### Searching over the pressure for a wanted lattice parameter a in TiNiSn (half-Heusler)

At which pressure does the lattice parameter a of TiNiSn (half-Heusler) reach 5.8487 Å, within 0.0050 Å? Calculations with MACE-MPA-0 in MACE should answer this. Calculations can be done at 0, 2.5, 5 and 7.5 GPa and at no other setting.

We start at 0 GPa and get 5.9489 Å.

We are too high at the moment. Since pressure usually shortens the lattice parameters, 5 GPa is the sensible next step. It comes out at 5.8789 Å.

The last two runs, joined by a straight line, point to about 7.2 GPa. So the next run is at 7.5 GPa, the nearest setting available, and it gives 5.8483 Å.

Close enough to the target of 5.8487 Å. The search ends after three runs.

Here are the runs from this text, listed in order.

<table>
<tr><th>pressure (GPa)</th><th>a (Å)</th></tr>
<tr><td>0</td><td>5.9489</td></tr>
<tr><td>5</td><td>5.8789</td></tr>
<tr><td>7.5</td><td>5.8483</td></tr>
</table>